**Selection among crystals that contain tin by volume per atom**

Which of 13 crystals that contain tin has a volume per atom of 32.58 Å³, within 0.80 Å³? The volume per atom is calculated with RPBE in Quantum ESPRESSO, one candidate at a time.

For all candidates the mean atomic mass is known in advance:

```
candidate                  mean atomic mass (u)
SiSn3 (P3m1)                                 96
SiGeSn (Pmma)                                73
Si2Sn (Imma)                                 58
Li2AgSn (Heusler)                            60
SiSn (zinc blende)                           73
SrSnO3 (cubic perovskite)                    51
Sn3C (P3m1)                                  92
TiSnPb2O6 (P4/mmm)                           68
GeSn3 (P3m1)                                107
Ni2AgSn (Heusler)                            86
GeSnO4 (I-4m2)                               43
LaFePtSn2 (I-4m2)                           125
SnPbTeSe (P4/mmm)                           133
```

Earlier results for crystals that contain tin show that those with a higher mean atomic mass mostly have a larger volume per atom. This guides the choice of candidates.

First, Sn3C is calculated, with a volume per atom of 25.49 Å³. The value is too low. Moving to a higher mean atomic mass, we calculate LaFePtSn2, whose mean atomic mass is 125 u, and obtain 23.78 Å³. The rule of thumb fails for LaFePtSn2, whose result moved away from the target. The mean atomic mass is a guide, not a complete description, and further candidates are needed. Since the value falls short of the target, we turn to a crystal with a higher mean atomic mass, SnPbTeSe (133 u). Its result is 33.00 Å³. With a result this close to 32.58 Å³, this crystal is the one looked for, and the search is complete.